Among 11 films with (100) faces, the task is to find one with a net spin moment per atom of 0.662 μB, within 0.040 μB. The net spin moment per atom is calculated with PBE in SIESTA, one candidate at a time. Previous calculations provide the density of states near the Fermi level for all candidates, summarised here.

| candidate | crystal structure | film | DOS within 0.2 eV of the Fermi level (states/eV per atom) |
|---|---|---|---|
| MnFeGe4(100) | – | 9 Å, Ge at the surface | 0.699 |
| Co2PdRuSi4(100) | – | 9 Å, Pd at the surface | 0.689 |
| VWO4(100) | Cmmm | 6.6 Å | 0.280 |
| Ni5Pd(100) | C2/m | 6.2 Å | 1.961 |
| LaMnSi(100) | P4/nmm | 8.0 Å | 1.008 |
| TiNbO4(100) | P-42_1m | 4.8 Å | 0.518 |
| CrMoO4(100) | Cmmm | 9.7 Å | 0.475 |
| MnGaNi2(100) | I4/mmm | 7.6 Å | 0.703 |
| GaCoAgO3(100) | Pmn2_1 | 6.0 Å | 0.477 |
| FePd3(100) | Pmmn | 8.9 Å | 0.803 |
| CoNi3PtRu(100) | – | 13 Å, Ru at the surface | 1.392 |

Among films with (100) faces, a higher density of states near the Fermi level has mostly gone together with a larger net spin moment per atom in earlier results, and the search uses this to choose the next candidate.

1. First, GaCoAgO3(100) is calculated, giving 0.518 μB.
2. The result is below the target. We therefore move to a crystal with a higher density of states near the Fermi level, namely Co2PdRuSi4(100) (0.689 states/eV per atom), which gives 0.099 μB.
3. For Co2PdRuSi4(100), the value moved away from the target rather than toward it. The density of states near the Fermi level is therefore not all that counts, and the search goes on. Since the value is too low, the next choice is CoNi3PtRu(100), with a higher density of states near the Fermi level of 1.392 states/eV per atom. The result is 0.840 μB.
4. The result is above the target. We therefore move to a crystal with a lower density of states near the Fermi level, namely LaMnSi(100) (1.008 states/eV per atom), which gives 0.644 μB.

That value is close enough to 0.662 μB, so this crystal is the one sought, found after four runs.